Which of 10 crystals of space group Fm-3m that contain oxygen has a lattice parameter a of 8.503 Å, within 0.020 Å? We calculate the lattice parameter a for one candidate at a time, with r2SCAN in VASP 6.6.1.

Each candidate's mean atomic mass is known beforehand:

```
candidate  mean atomic mass (u)
CaV2O6                     26.4
Sr2ZrPbO6                  57.0
La2ScTiO6                  46.7
Sr2LaTiO6                  45.8
RbKW2O6                    58.8
TaPb2BiO6                  90.0
Ca2ZrHfO6                  44.6
KHf2BiO6                   70.1
Sr2MgTeO6                  42.3
Ba2TaSbO6                  67.3
```

In earlier results for crystals of space group Fm-3m that contain oxygen, the lattice parameter a is mostly larger where the mean atomic mass is higher. This is used to pick candidates.

Starting with La2ScTiO6, we obtain a lattice parameter a of 7.991 Å.

This is too low, so next is a crystal with a higher mean atomic mass: Ba2TaSbO6, with 67.3 u. It gives 8.513 Å.

With the target, 8.503 Å, met, this is the crystal sought. The search ends after two runs.